# GaAs (zinc blende): entropy at 298 K as controlled by pressure

The question addressed here is what pressure gives GaAs (zinc blende) an entropy at 298 K of 33.33 J/(K·mol of atoms), to within 0.06 J/(K·mol of atoms). Each step is a calculation with PET-OMAD-S, carried out in UPET. The available settings are limited to 0, 2, 4 and 8 GPa.

Starting at 0 GPa, the value obtained is 33.83 J/(K·mol of atoms).

The first run used a setting at one end of the available range, and its value was too high. Only settings on one side therefore remain, and the next is 2 GPa, which gives 33.37 J/(K·mol of atoms).

The result falls within the tolerance, which completes the search.